Which share of Ba replaced by Pb gives BaSe (rock salt) a band gap of 0.9 eV, to within 0.1 eV? WC runs in FLEUR settle this. Structures had been relaxed with PBEsol before these calculations. The accessible settings are limited to 0, 25, 50, 75 and 100 %.

A first run at 0 % yields 1.8 eV. Since the first run sat at one end of the range and came out too high, only the settings on the opposite side are left. 50 % is next and gives 1.0 eV. This matches the target of 0.9 eV within the tolerance, so the search ends after two runs.